The task is to find, among 13 crystals that contain yttrium, a crystal with a mean nearest-neighbour distance of 1.911 Å, within 0.030 Å. The mean nearest-neighbour distance is computed for one candidate after another, using PBEsol in ABINIT. We already have the mean atomic mass for each crystal. It is shown in the table.

```
candidate  structure  mean atomic mass (u)
LiYF4         I4_1/a                    29
YScGaAu        P-43m                   100
YAl5N6          P3m1                    26
Y3BiSeSO4       Amm2                    65
YScIn2N4        Pmmm                    52
LuYH6O6          P-6                    26
YScGaN3         Imm2                    41
YNi             Pnma                    74
YAuO2       P6_3/mmc                    79
YAl5N6         P-3m1                    26
Y3InO          Pm-3m                    80
Y3BiS2O4        Amm2                    60
LaYO3           P3m1                    55
```

Earlier results give us a guide for crystals that contain yttrium. The mean atomic mass and the mean nearest-neighbour distance mostly rise together in them. So a higher mean atomic mass points to a larger mean nearest-neighbour distance.

First we take YScGaAu. Its mean nearest-neighbour distance is 2.952 Å. That value is too high. A lower mean atomic mass should help, so we try YScGaN3 (41 u). The result is 2.190 Å. We are above the target. We therefore move to a lower mean atomic mass. The candidate YAl5N6 (P3m1) has 26 u and gives 1.920 Å. This lies within the tolerance. The search therefore stops at this crystal.